Find the biaxial strain in the (001) plane for which the density of La2ZnAu (P4/mmm) equals 8.28 g/cm³, within 0.01 g/cm³. The calculations use PBE and run in Quantum ESPRESSO 7.5. The runs can be done at 0, +0.8, +1.6 and +2.4 %. No other settings are possible.

At 0 %, the first calculation gives 8.34 g/cm³.

The value so far is too high. We know that stretching a crystal usually lowers its density. So the next setting is +0.8 %, on the side this points to. It gives 8.28 g/cm³. This meets the target of 8.28 g/cm³ within the tolerance. The search took two runs.